Out of 13 crystals that contain lithium, we want the one with a minimum direct gap of 1.515 eV, give or take 0.100 eV. Each candidate gets its own LDA run in GPAW 26.7.0. First, the mean nearest-neighbour distance of each candidate. These come from earlier calculations.

| candidate | mean nearest-neighbour distance (Å) |
|---|---|
| SrLiAs (P-6m2) | 2.75 |
| CaLiAs (P-6m2) | 2.66 |
| LiNbO3 (cubic perovskite) | 2.10 |
| LiSbO2 (P4mm) | 1.97 |
| LiTaO3 (Cmcm) | 1.88 |
| Li2PtH4 (I4/mmm) | 1.79 |
| LiAsSe2 (R3m) | 2.68 |
| Li2MoGeO6 (R-3) | 1.89 |
| Li2ICl (R-3m) | 2.67 |
| BaLiP (P-62m) | 2.97 |
| BaLiAs (P6_3/mmc) | 2.88 |
| LiIn2AgTe4 (I-4) | 2.70 |
| LiF (zinc blende) | 1.85 |

Here is a useful trend. Among crystals that contain lithium, when the mean nearest-neighbour distance is larger, the minimum direct gap is mostly smaller. Earlier results show this. We follow it. Let's begin with Li2MoGeO6. We get 2.651 eV. Above target. Next is LiNbO3, whose mean nearest-neighbour distance is larger, at 2.10 Å. We get 2.489 eV. Too high. So next we want a larger mean nearest-neighbour distance. That's CaLiAs, at 2.66 Å. It gives 1.067 eV. That was three runs in total. Put the results next to the search rule and we get a window for the mean nearest-neighbour distance, from 2.10 Å to 2.66 Å. None of the untried crystals fits in that window. The nearest value we saw was for CaLiAs: 1.067 eV.